Calculations with PBEsol in VASP 6.6.1 locate the biaxial strain in the (001) plane that brings the density of RuO2 (rutile) to 7.255 g/cm³, within 0.010 g/cm³. Results are available solely for -1, 0, +1 and +2 %.

Initially, at 0 %, the value is 7.161 g/cm³.

With the current value too low, the search moves to -1 %, because stretching a crystal usually lowers its density. This setting gives 7.253 g/cm³.

With 7.253 g/cm³ at -1 %, the target of 7.255 g/cm³ is met in two runs.